Which of 10 lead-doped crystals that contain nitrogen has a change in volume per atom of 3.92 %, within 0.10 %? The change in volume per atom is calculated one candidate at a time with MACE-MPA-0+D3(BJ) in MACE.

Earlier calculations give the distance to the site's neighbours for each candidate. These values are listed below.

| candidate | crystal structure | defect | mean distance to neighbours (Å) |
|---|---|---|---|
| Al2In3As4N | R3m | Pb-doped, cell of 30 atoms | 2.715 |
| ScAl2InN4 | I-4 | Pb-doped, −1% biaxial strain in the (001) plane, cell of 32 atoms | 2.231 |
| GaInN2 | R3m | Pb-doped, cell of 28 atoms | 2.295 |
| Ga6AsN5 | P31m | Pb-doped, cell of 36 atoms | 2.291 |
| Li16Nb2N8O | R-3 | Pb-doped, cell of 27 atoms | 2.778 |
| InAlN2 | P3m1 | Pb-doped, cell of 36 atoms | 2.203 |
| Y2Sc3In2N7 | Imm2 | Pb-doped, cell of 28 atoms | 2.458 |
| GaN | zinc blende | Pb-doped, cell of 54 atoms | 2.165 |
| ScGaN2 | R-3m | Pb-doped, cell of 28 atoms | 2.321 |
| Zn2GaNO2 | Cmc2_1 | Pb-doped, cell of 36 atoms | 2.263 |

Earlier results for lead-doped crystals that contain nitrogen show that those with a larger distance to the site's neighbours mostly have a larger change in volume per atom. This guides the choice. Pb-doped InAlN2 is calculated first. The change in volume per atom is 1.00 %. Too low. Next is Pb-doped ScGaN2, whose distance to the site's neighbours is larger at 2.321 Å. The result is 3.98 %. This crystal is the one that was looked for.